Runs with PBE in GPAW are used to find the thickness of a film with (110) faces at which MgSiN2 (I-42d) has an ionisation energy of 4.99 eV, to within 0.01 eV. Calculations are available only at the following settings: 4.9, 6.5, 8.2 and 9.8 Å.

The search begins at 8.2 Å, which gives 5.29 eV.

Too high so far. To find out which way to move, a second run is made at 9.8 Å, and it yields 5.30 eV.

The last step went the wrong way, so the next run is at 4.9 Å, on the other side. It gives 5.00 eV.

As this falls within the tolerance, the search is complete.